The volume per atom of Mg5Al3 (Amm2) as a function of share of Al replaced by Zn

The aim was to find the share of Al replaced by Zn at which the volume per atom of Mg5Al3 (Amm2) came to 19.95 Å³, within 0.04 Å³. The runs used SevenNet-l3i5 in SevenNet. Only a fixed set of settings was available for the simulations: 0, 33.3, 66.7 and 100 %.

The search began at 100 %, which gave 19.28 Å³.

The first run had used the setting at one end of the range, and its value came out too low. That left only settings on one side, so the next run used 33.3 %, which gave 19.87 Å³.

The change was in the right direction but too small, so 0 % was tried next and gave 20.08 Å³.

Although 19.95 Å³ fell between the values for 0 % and 33.3 %, neither was within the tolerance, and no setting lay between them. 33.3 % was the closer, giving 19.87 Å³. A straight-line estimate between the pair placed the target at about 21 %.